The mean nearest-neighbour distance of Pt2Se3S (P3m1) depends on the share of Se replaced by Te, and the task is to find the setting at which it equals 2.5979 Å within 0.0100 Å. All calculations use PBE+D3(BJ) in GPAW. Runs can be carried out only at 0, 33.3, 66.7 and 100 %, so the answer has to be found among these settings.

As a starting point, a run at 100 % yields 2.6246 Å.

With the first run at an extreme setting and its value too high, all remaining choices lay on one side. Of these, 66.7 % was taken next. Its result was 2.5764 Å.

Since the target of 2.5979 Å falls between the results for 66.7 % and 100 %, and these are neighbouring settings, no setting in between is available to try. Neither result is within the tolerance, so the search stops here. The better of the two is 66.7 %, with 2.5764 Å, and interpolating linearly gives about 82 % as the point where the target would be met.